At what share of Te replaced by Se does the volume per atom of Sb2Te3 (R-3m) come to 28.031 Å³, within 0.300 Å³? To answer this, we carried out r2SCAN+D3(BJ) calculations with VASP 6.6.1. Only the settings 0, 33.3, 66.7, 83.3 and 100 % are accessible in these calculations.

The search begins at 33.3 %, with a result of 31.002 Å³. This is too high, and a single run does not show in which direction to move, so a second run was made at 83.3 %. It gives 28.061 Å³. This is within the tolerance, so the search is complete.